Among 16 films that contain molybdenum, we calculate the density of states near the Fermi level of one candidate at a time with PBEsol in the unnamed plane-wave code, looking for one within 0.030 states/eV per atom of 0.599 states/eV per atom.

Earlier calculations already give the mean nearest-neighbour distance of each candidate, as listed below.

| candidate | crystal structure | film | mean nearest-neighbour distance (Å) |
|---|---|---|---|
| NiPtMo(100) | Imm2 | 5.4 Å | 2.4939 |
| Ba2MoO4(001) | I4/mmm | 20.2 Å | 2.2132 |
| TiMo(100) | Cmmm | 7.8 Å | 2.5668 |
| FeMoSi2(100) | P2_1 | 13.9 Å | 2.3368 |
| NbW2Mo3(100) | C2/m | 4.7 Å | 2.5996 |
| WMoC(001) | P2_12_12 | 12.0 Å | 2.0715 |
| VWMo3C5(010) | – | 14 Å, V at the surface | 2.1172 |
| ZrMoN2(11-20) | P-6m2 | 8.9 Å | 2.0993 |
| Nb2Mo5B14(11-20) | – | 11 Å, Nb at the surface | 1.9397 |
| TaMoN(101) | P4/nmm | 5.7 Å | 2.0906 |
| WMo5(100) | P2/m | 8.1 Å | 2.5605 |
| TiMo8(100) | I4/mmm | 9.4 Å | 2.5999 |
| TaMo2(100) | Fmmm | 9.5 Å | 2.6345 |
| WMo4C5(010) | Amm2 | 21.7 Å | 2.1539 |
| TiMoC2(11-20) | P-6m2 | 7.1 Å | 2.0093 |
| Mo3P2C(10-10) | R32 | 7.8 Å | 2.2252 |

Past results for films that contain molybdenum point the way, since a larger mean nearest-neighbour distance in these crystals has mostly come with a higher density of states near the Fermi level. Our first calculation, for TiMo(100), gives 1.217 states/eV per atom. The value lies above the target. A crystal with a smaller mean nearest-neighbour distance should help, so WMoC(001) (2.0715 Å) is next, giving 0.582 states/eV per atom. So this is the crystal we set out to find, and it took two runs to get there.